Target: a volume per atom of 11.86 Å³ for LiFe3Co3Ge4 (R3m), within 0.05 Å³, reached by adjusting the share of Ge replaced by Si. Method: PBE, in VASP. Calculations are available only at the following settings: 0, 25, 50, 75 and 100 %.

At 50 %, the starting point, the calculation gives 12.10 Å³. This is too high. One run does not show which way to move, so a second run is made at 25 %. It gives 12.35 Å³. The last two runs, joined by a straight line, point to roughly 74 %. The closest setting that can be used is 75 %, and it yields 11.85 Å³. This is within tolerance: 75 % gives 11.85 Å³, close enough to 11.86 Å³. That concludes the search after three runs.

All runs of this procedure are summarised in the following table, in chronological order.

```
share replaced (%)  volume per atom (Å³)
50                                 12.10
25                                 12.35
75                                 11.85
```